I have 8 crystals of space group Pmm2 that contain phosphorus to choose from and want one with a formation energy of -0.23 eV/atom, within 0.01 eV/atom. The formation energy is calculated with PBE+D3(BJ) in CP2K, candidate by candidate. The mean atomic mass of each candidate is already known and is listed below.

```
candidate     mean atomic mass (u)
B8AsPN6                         17
Al4Sb3P                         63
AlInAsP                         62
GaInSbP                         84
In4SbAs2P                       95
Al4As3P                         45
Al2In2SbAs2P                    73
SrCaPI                          71
```

Earlier results for crystals of space group Pmm2 that contain phosphorus show that those with a higher mean atomic mass mostly have a higher formation energy. I use this to guide my choice. First I calculate SrCaPI, which gives -1.17 eV/atom. The value falls short of the target, so I move to In4SbAs2P, whose mean atomic mass of 95 u is higher. The calculation gives -0.14 eV/atom. A linear estimate based on the last two results points to a mean atomic mass of about 93 u. With 84 u, GaInSbP is the closest candidate left. It gives -0.12 eV/atom. For GaInSbP the result went against the rule of thumb and away from the target. This tells me that more than the mean atomic mass matters, and I go on with the search. Since the value is too high, I choose a crystal with a lower mean atomic mass, namely Al2In2SbAs2P at 73 u. Its result is -0.23 eV/atom. So this is the crystal the search was after, and I stop here.